Which strain along [010] under uniaxial stress brings Zr2HfVN4 (Pmm2) to the target uniaxial stress?

We want the strain along [010] under uniaxial stress that brings the uniaxial stress of Zr2HfVN4 (Pmm2) to −11.737 GPa, allowing 1.000 GPa either way. Calculations with PET-OMat-S in UPET settle this. The workflow supports runs at -2.4, -1.2, +1.2 and +2.4 % and at no other settings.

The starting point is −1.2 %, with a result of −5.837 GPa.

So far the result is too high. We know that more stretching needs more tensile stress, and that points the search toward −2.4 %. The run with −2.4 % gave −12.372 GPa.

That is inside the tolerance for a target of −11.737 GPa, so we stop after two runs.